## Search over strain along [100] under uniaxial stress for a target density in Mn9Fe2Pt (P4/mmm)

The aim here is to find the strain along [100] under uniaxial stress at which the density of Mn9Fe2Pt (P4/mmm) reaches 10.74 g/cm³ within 0.01 g/cm³, using LDA calculations in GPAW 26.7.0. Runs are available at -3, -1.5, 0, +1.5 and +3 % and at no other settings, which means the setting in question can only be one of these.

The initial run is made at 0 % and gives 10.65 g/cm³.

It is known that stretching a crystal usually lowers its density. With the current value too low, this pointed the search toward -3 %, and the run there gave 10.74 g/cm³.

This satisfies the tolerance, and the search is complete.